Goal: find which of 14 films that contain germanium has an electron affinity of 2.791 eV, within 0.080 eV. The electron affinity is calculated for one candidate at a time with PBEsol in GPAW. The candidates, with band gap as known from earlier calculations:

```
candidate         crystal structure              film  band gap (eV)
GeSnPbC(11-20)                 P3m1             4.0 Å          0.437
Ge2SnSe3(11-20)                P3m1             8.0 Å          0.660
SiGe(11-20)                    P3m1   3.9 Å, H-capped          2.066
SiGe3(110)                     C2/m   7.6 Å, H-capped          1.556
Si5Ge(100)                    I-4m2   5.8 Å, H-capped          1.370
GeSiC2(100)                   P-4m2   7.9 Å, H-capped          2.008
TiGeO4(001)                  I4_1/a             7.7 Å          2.967
GeSn3C2(11-20)                 P3m1             3.8 Å          0.626
Si2Ge3Sn(100)                Pmn2_1   6.1 Å, H-capped          1.365
RbGeCl3(100)                 P2_1/m            10.9 Å          3.701
Ge3Te2S(010)                     Cm             6.1 Å          0.454
SiGe2(001)                     C2/c  12.9 Å, H-capped          0.767
Ge2SnSe2S(11-20)               P3m1             4.0 Å          1.062
MgGeO3(0001)                    R-3            18.3 Å          3.817
```

In films that contain germanium, band gap is a useful guide, since earlier results mostly pair a larger band gap with a smaller electron affinity.

A first calculation for Si5Ge(100) gives 3.401 eV. Since the value is too high, GeSiC2(100) is tried next for its larger band gap of 2.008 eV. It gives 2.747 eV. Close enough to 2.791 eV, so this crystal is the one looked for.